Suppose we need the density of Zr2Ti4NbN7 (R-3m) to be 6.560 g/cm³, within 0.005 g/cm³. Calculations with PET-OMAD-S in UPET tell us which biaxial strain in the (0001) plane achieves this. Calculations are available only at the following settings: 0, +0.5, +1 and +1.5 %.

The search opens with a run at 0 %, which gives 6.593 g/cm³. With the result too high, we can rely on a simple physical fact: stretching a crystal usually lowers its density. The setting that this suggests next is +1 %, and it gives 6.532 g/cm³. A straight line through the last two runs reaches the target at about +0.54 %. The nearest available setting is +0.5 %, which gives 6.562 g/cm³. The result lies within the tolerance of the target value, so no further runs are needed.